Among 11 single layers, I looked for one with a minimum direct gap of 0.99 eV (within 0.10 eV), calculating candidates one by one with LDA in Quantum ESPRESSO 7.5. From earlier calculations, the mean nearest-neighbour distance is already available for all candidates:

```
candidate  mean nearest-neighbour distance (Å)
ZrHfI2N2                                  2.43
WSe2                                      2.52
Y2TeSe2                                   2.84
PbF4                                      2.02
Ge2TeSe                                   2.61
SnSe2                                     2.69
BN                                        1.44
Bi2Te3                                    3.06
ZrS2                                      2.53
HfS2                                      2.50
ZrO2                                      2.09
```

Earlier results for single layers show that those with a larger mean nearest-neighbour distance mostly have a smaller minimum direct gap, and this is used to guide the choice of candidates.

1. For the first candidate, ZrHfI2N2, the minimum direct gap comes out as 1.90 eV.
2. That is too high, so the next candidate should have a larger mean nearest-neighbour distance: SnSe2, at 2.69 Å. It gave 1.05 eV.

With this result, the crystal sought has been found, after two runs.